Our aim is to find the strain along [010] under uniaxial stress at which Ge4Se3S (Pm) has a minimum direct gap of 0.936 eV, within 0.005 eV. To this end we carry out a series of rev-vdW-DF2 calculations in Quantum ESPRESSO 7.5. The only settings at which we can run the calculation are -2.25, -1.5, -0.75 and 0 %.

The first run, at 0 %, gives 1.020 eV.

The first run was made at one end of the range of settings, and its value came out too high. Only settings on one side of it are left to try, so we turn next to −0.75 %, which gives 0.982 eV.

Fitting a straight line to the last two points, we expect the target at about −1.66 %, so the next run is at −1.5 %, the nearest available setting. It yields 0.947 eV.

That step moved the right way yet fell short, so the next run is at −2.25 %, further along, and it yields 0.920 eV.

The target of 0.936 eV falls between the results for −2.25 % and −1.5 %, two adjacent settings, and neither is close enough to count. We therefore report the closer one, −1.5 %, with 0.947 eV, and note that a linear estimate puts the target at about −1.81 %.